Using HSE06@PBE in GPAW 26.7.0, the band gap was computed candidate by candidate to find, among 10 crystals of space group Pmc2_1, one at 2.363 eV within 0.100 eV. Structural relaxation had been performed beforehand with PBE. The previously known mean atomic mass of the candidates is tabulated below.

\begin{tabular}{lr}
\hline
candidate & mean atomic mass (u) \\
\hline
LiHO & 8 \\
LiHS & 13 \\
GaAlSb2 & 85 \\
BiSbTe3 & 143 \\
AlIn3N4 & 53 \\
BiSbSe3 & 114 \\
Al2AsP & 40 \\
MgZnSn2O6 & 42 \\
BiSbS3 & 85 \\
NaBS2 & 24 \\
\hline
\end{tabular}

Previous results on crystals of space group Pmc2_1 showed the mean atomic mass and the band gap mostly moving in opposite directions, those with a higher mean atomic mass having a smaller band gap. This guided the search.

For GaAlSb2, calculated first, the band gap came out as 0.952 eV.

To raise the result, we selected AlIn3N4, whose mean atomic mass of 53 u was lower, and obtained 1.240 eV.

The result fell short of the target, so a candidate with a lower mean atomic mass was calculated next. For LiHS, with 13 u, the result was 4.593 eV.

From a straight line through the two latest results, the target was expected near a mean atomic mass of 40 u. We therefore calculated Al2AsP, with 40 u, and obtained 2.356 eV.

This value fell within the tolerance, so the crystal was accepted and the search was concluded.